This section asks what strain along [11-20] under uniaxial stress brings the volume per atom of MgZnCd2S4 (P3m1) to 22.598 Å³. A tolerance of 0.010 Å³ applies, and the calculations use PBEsol in VASP 6.6.1. Calculations are available only at -3.6, -2.4, -1.2 and 0 %.

The search begins at 0 %, which yields 22.790 Å³.

So far the value is too high. The relevant fact is that stretching a crystal usually gives it more volume. Accordingly, -2.4 % is tried next. Its result is 22.602 Å³. The target of 22.598 Å³ is thus met within the tolerance. The search ends after two runs.